### Memo: biaxial strain in the (0001) plane needed to reach a target band gap for NiCl2 (R-3m)

This memo reports a search for the biaxial strain in the (0001) plane at which NiCl2 (R-3m) has a band gap of 2.733 eV, to within 0.020 eV. All runs use LDA+U in FLEUR. Prior to the calculations, each structure was relaxed with PBE+D3(BJ). Runs are available only at -4.5, -3, -1.5 and 0 %.

The first run, at −3 %, gives 2.853 eV.

Since the value is too high and the direction is not yet known, a second run was made at −4.5 %. It gives 2.730 eV. This lies within tolerance of the target of 2.733 eV, and the search ends after two runs.